This section finds the biaxial strain in the (0001) plane at which In2SeS (P-6m2) has a volume per atom of 28.97 Å³, within 0.05 Å³. The runs use r2SCAN+D4 in VASP. The available runs are limited to -1, 0, +1 and +2 %.

At 0 %, the first run gives 28.29 Å³.

The next run uses +1 % and gives 28.63 Å³. This choice follows from the last result, which was too low, and from the fact that stretching a crystal usually gives it more volume.

A straight line through the last two points crosses the target at about +2.0 %. The run at +2 %, the nearest setting, gives 28.98 Å³.

The result is close enough to the target. The search took three runs.